Calculations with HSE06 in the unnamed code are used to determine the biaxial strain in the (0001) plane at which the density of Ga4C3 (R-3m) equals 5.99 g/cm³, within 0.01 g/cm³. Calculations can be carried out at the following settings only: -1.6, -0.8, 0, +0.8 and +1.6 %.

First, the calculation is carried out at 0 %. The result is 6.06 g/cm³.

The next setting is fixed by the observation that stretching a crystal usually lowers its density. As the present value is too high, the run is made at +0.8 %. It gives 5.99 g/cm³.

This value is accepted, as it lies within the tolerance of the target.